### Tuning the mean nearest-neighbour distance of Ga8As7P (P3m1) by biaxial strain in the (0001) plane

Using the unnamed code with PBEsol, we searched for the biaxial strain in the (0001) plane that brought the mean nearest-neighbour distance of Ga8As7P (P3m1) to 2.428 Å, within a tolerance of 0.002 Å. Only the settings -2.4, -1.6, -0.8 and 0 % were available for the calculations.

We started at -1.6 % and obtained 2.406 Å.
Because stretching a crystal usually moves its atoms apart and the last result was too low, the search proceeded to -0.8 %. This run gave 2.417 Å.
A linear estimate from the last two runs placed the target near 0.00 %. The run at 0 %, the closest available setting, yielded 2.429 Å.
This met the target of 2.428 Å within the tolerance, completing the search after three runs.